Our target is a density of 5.513 g/cm³ for Sb3AsSe3 (R3m), within 0.008 g/cm³. We vary the strain along [1-100] under uniaxial stress and calculate each setting with PBE+D3(BJ) in VASP. Runs are available at -2.4, -1.2, 0, +1.2 and +2.4 % and at no other setting, so the answer must be one of these.

We start with 0 % and obtain 5.593 g/cm³. So far the result is too high. We know that stretching a crystal usually lowers its density. This points us to +2.4 %, and the run there gives 5.508 g/cm³. With this value inside the tolerance, the search is complete after two runs.